For ZnSi2GeN4 (I-4), the pressure is sought at which the mean nearest-neighbour distance comes to 1.853 Å within 0.001 Å. The runs use PBEsol in VASP 6.6.1. Calculations are available only at the following settings: 0, 1.5, 3 and 6 GPa.

A first run is made at 0 GPa. It gives 1.857 Å. The value so far is too high. Since pressure usually brings the atoms closer together, the next run uses 1.5 GPa, which gives 1.853 Å. This is within the tolerance, which ends the search after two runs.